Matching a target Debye temperature within crystals that contain antimony

The task is to find, among 12 crystals that contain antimony, one with a Debye temperature of 383 K ± 7 K. The candidates are calculated one after another with r2SCAN in the unnamed plane-wave code. Known mean atomic masses of the candidates:

| candidate | mean atomic mass (u) |
|---|---|
| In2SbAs (Pmm2) | 107 |
| LiScRhSb (F-43m) | 69 |
| Cd2BiSbO6 (R3) | 65 |
| LiYRhSb (F-43m) | 80 |
| Ga6SbAsP4 (C222) | 62 |
| Al6SbAsP4 (C222) | 40 |
| AlInSbAs (P3m1) | 85 |
| In2SbAs (Pmn2_1) | 107 |
| In6SbAsP4 (C222) | 84 |
| InSb (zinc blende) | 118 |
| In2SbAs (P-4m2) | 107 |
| Ga2In5Sb7 (R3m) | 112 |

For crystals that contain antimony, earlier results suggest that a higher mean atomic mass usually comes with a lower Debye temperature, so the choice follows that trend.

For In2SbAs (Pmn2_1), chosen first, the result is 221 K. This is too low, so a crystal with a lower mean atomic mass is taken next: Cd2BiSbO6, with 65 u. It gives 326 K. Joining the last two results by a straight line gives a mean atomic mass of about 42 u for the target. Among those left, Al6SbAsP4 is closest, at 40 u, and it gives 462 K. A linear estimate places the target near a mean atomic mass of 55 u. The next candidate is Ga6SbAsP4 (62 u), the closest of those remaining, with a result of 389 K. In total four runs were needed, and the crystal found is Ga6SbAsP4, with 389 K.